Which of 10 crystals of space group P3m1 has a maximum zone-centre phonon frequency without LO shift within 30.00 cm⁻¹ of 292.38 cm⁻¹? Candidates are calculated one by one with PET-OMAD-S in UPET 0.3.1.

The mean atomic mass is already known for every candidate and is listed below.

```
candidate	mean atomic mass (u)
GePbC	97.3
Si3GeSnC3	39.0
Cu2AgIr	106.8
SiSnC	52.9
GaB3As2N2	35.0
Nb3Ge2SnC2	70.8
Zn2BeS3	39.3
ScAuSe2	100.0
BaAlGeH	59.5
GeSn2Se2S	83.3
```

The candidates are crystals of space group P3m1. For such crystals of space group P3m1, earlier results link a higher mean atomic mass with a lower maximum zone-centre phonon frequency without LO shift in most cases. The choice relies on this link.

Zn2BeS3 is calculated first and gives 586.73 cm⁻¹. The result is too high, so the next candidate has a higher mean atomic mass: BaAlGeH, at 59.5 u. It gives 1229.03 cm⁻¹. For BaAlGeH, the result departs from the rule of thumb and moves away from the target. Factors besides mean atomic mass play a role here. The search proceeds. To bring the value down, Cu2AgIr is calculated next, with a higher mean atomic mass of 106.8 u. It yields 244.62 cm⁻¹. Joining the two most recent results by a straight line indicates a mean atomic mass of about 104.5 u. Among those left, ScAuSe2 (100.0 u) lies nearest and gives 285.06 cm⁻¹. This crystal meets the target, which ends the search.